# Search for a target minimum direct gap among crystals that contain indium

Among 10 crystals that contain indium, a crystal with a minimum direct gap of 0.5 eV, within 0.1 eV, was sought by calculating the minimum direct gap of one candidate after another with rev-vdW-DF2 in CP2K.

The table below lists the candidates together with their formation energy, taken from earlier calculations.

```
candidate	structure	formation energy (eV/atom)
InBN2	Pmmn	-0.075
NaInF4	R-3m	-2.632
GaIn3Se2S2	P3m1	-0.553
Al5InAs6	P3m1	-0.446
Al2GaInN4	P-42m	-0.861
Al2Ga3InN6	P31m	-0.840
GaInN2	Pmmn	-0.074
YAl2InN4	P-42m	-1.053
Sc3Al2InN6	P31m	-1.461
NaInCl4	R-3m	-1.361
```

Among crystals that contain indium, a higher formation energy has in earlier results mostly gone with a smaller minimum direct gap, which served as a guide in choosing the next candidate.

The first candidate is Al2Ga3InN6, whose minimum direct gap comes out as 1.9 eV. This is too high, so a crystal with a higher formation energy is taken next: GaInN2, with a formation energy of -0.074 eV/atom. It gives 0.3 eV. A linear estimate from the two latest results places the target near a formation energy of -0.170 eV/atom. The nearest remaining crystal is InBN2 (-0.075 eV/atom), which yields 0.6 eV. Its result meets the target of 0.5 eV within the tolerance, which identifies it as the crystal sought.